Among 9 point defects in crystals that contain hafnium, I searched for the one whose change in volume per atom is 0.33 %, with a tolerance of 0.04 %. I calculated the change in volume per atom for each candidate in turn using PBE+D3(BJ) in VASP. The following table shows the distance to the site's neighbours of the candidates, as known from earlier calculations.

| candidate | crystal structure | defect | mean distance to neighbours (Å) |
|---|---|---|---|
| HfPtSnSe6 | P3m1 | Bi-doped, cell of 36 atoms | 2.837 |
| Zr2Hf3Te5S5 | P3m1 | 25% Sc | 2.482 |
| ZrHfSe2S2 | P3m1 | As-doped, +1% biaxial strain in the (0001) plane, cell of 24 atoms | 2.658 |
| HfSeS | P3m1 | Zr-doped, cell of 45 atoms | 2.672 |
| Zr2Hf2Se5S3 | P3m1 | 6.67% Cl | 2.689 |
| HfTiSe3S | P3m1 | Sb-doped, cell of 24 atoms | 2.810 |
| ZrHfTeS3 | P3m1 | 3.7% As | 2.638 |
| Hf2TeSe3 | P3m1 | Sb-doped, cell of 24 atoms | 2.887 |
| Hf2SeS3 | P3m1 | Nb-doped, −1.5% biaxial strain in the (0001) plane, cell of 24 atoms | 2.496 |

Earlier results for point defects in crystals that contain hafnium show that those with a larger distance to the site's neighbours mostly have a larger change in volume per atom. I used this to guide my choice.

The first candidate I calculated was Zr-doped HfSeS, and its change in volume per atom came out as 0.05 %.

The value was too low. I therefore picked Sb-doped HfTiSe3S, with a larger distance to the site's neighbours of 2.810 Å, and got 0.33 %.

This crystal matches the target of 0.33 % within the tolerance, which ended my search.